## Tuning the volume per atom of BeTe (wurtzite) by biaxial strain in the (0001) plane

Runs with vdW-DF-C09 in SIESTA are used to find the biaxial strain in the (0001) plane at which BeTe (wurtzite) reaches a volume per atom of 21.9 Å³. A deviation of up to 0.1 Å³ is accepted. We can run at -2.25, -1.5, -0.75 and 0 %. No other settings are possible.

The first run, at 0 %, gives 22.4 Å³. So far the result is too high. Since stretching a crystal usually gives it more volume, the next run uses -0.75 %. The result is 22.1 Å³. A straight line through the two latest points suggests -1.25 %. Running at -1.5 %, as close as the settings allow, gives 21.8 Å³. This is close enough to the target of 21.9 Å³. The search is complete.